Which of 13 carbon vacancies has a defect formation energy of −2.1 eV, within 0.1 eV? We calculate the defect formation energy one candidate at a time with PET-OMat-S in UPET.

The candidates and their maximum shifts of a host atom, known from earlier calculations, are listed below.

| candidate | crystal structure | defect | max. shift of a host atom (Å) |
|---|---|---|---|
| Hf2Ti2CN3 | R-3m | C vacancy, cell of 31 atoms | 0.05 |
| WSiC2 | P6_3mc | C vacancy (4-fold site), cell of 31 atoms | 0.54 |
| Zr2CS | P6_3/mmc | C vacancy, cell of 31 atoms | 0.08 |
| TiTaC2 | R-3m | C vacancy (next to 6 Ta), cell of 31 atoms | 0.04 |
| Cs2PtC2 | P-3m1 | C vacancy, cell of 29 atoms | 0.07 |
| Nb2CS | P6_3/mmc | C vacancy, cell of 31 atoms | 0.07 |
| ZrSiC2 | R3m | C vacancy (next to 1 Si), +3.6% biaxial strain in the (0001) plane, cell of 27 atoms | 0.11 |
| Ti2Ta2NbVC6 | Amm2 | C vacancy (site 5 of 6), cell of 23 atoms | 0.22 |
| Hf2Ta3Nb3C8 | Cm | C vacancy (site 5 of 8), cell of 31 atoms | 0.09 |
| TiNbAlC | P-6m2 | C vacancy, cell of 31 atoms | 0.06 |
| Si2GeC | Cm | C vacancy, +2% biaxial strain in the (10-10) plane, cell of 31 atoms | 1.63 |
| SiSnC2 | P3m1 | C vacancy (next to 1 Si and 3 Sn), cell of 35 atoms | 0.17 |
| SiC5 | P3m1 | C vacancy (site 2 of 5), +0.75% biaxial strain in the (0001) plane, cell of 53 atoms | 1.60 |

For carbon vacancies, earlier results indicate that the defect formation energy is mostly lower where the maximum shift of a host atom is larger, and the search made use of this.

The first candidate is the C vacancy in SiSnC2, whose defect formation energy comes out as 0.5 eV. This is too high, so a crystal with a larger maximum shift of a host atom comes next: the C vacancy in SiC5, whose maximum shift of a host atom is 1.60 Å. It gives 0.3 eV. The value exceeds the target, so the next candidate has a larger maximum shift of a host atom. This is the C vacancy in Si2GeC, with 1.63 Å, and it gives −2.1 eV. This is the crystal that was sought, and the search ends here.